Selecting among crystals of space group Fm-3m by maximum zone-centre phonon frequency without LO shift

Using SevenNet-0 in SevenNet 0.13.0, we calculate the maximum zone-centre phonon frequency without LO shift of 14 crystals of space group Fm-3m one by one until we find a value within 30.0 cm⁻¹ of 694.0 cm⁻¹. Previous calculations provide the mean nearest-neighbour distance for every candidate:

```
candidate	mean nearest-neighbour distance (Å)
TaInSn2O6	2.189
YAg2AuCl6	2.841
HfTiGe2O6	2.126
Cs2AgAsCl6	2.800
Sr2CaMoO6	2.171
Cs3AlF6	2.256
Cs2LiInBr6	2.975
Cs2CuAsBr6	2.938
La2HfCuS6	2.560
SrHf2PbO6	2.246
SrTi2PbO6	2.143
YSn3	3.283
Ba2NiMoO6	2.164
TiPb2BiO6	2.185
```

We rely on a trend seen earlier for crystals of space group Fm-3m: where the mean nearest-neighbour distance is larger, the maximum zone-centre phonon frequency without LO shift is mostly lower. This helps decide which candidate comes next.

We start with SrTi2PbO6. It gives 784.1 cm⁻¹. Too high. We move to a crystal with a larger mean nearest-neighbour distance, namely Cs3AlF6 (2.256 Å), which gives 529.6 cm⁻¹. The last two results, joined by a straight line, indicate a mean nearest-neighbour distance of about 2.183 Å. The next candidate is therefore TiPb2BiO6, whose mean nearest-neighbour distance of 2.185 Å is closest, and the calculation gives 706.9 cm⁻¹. That result is within the tolerance, so this crystal is the one sought.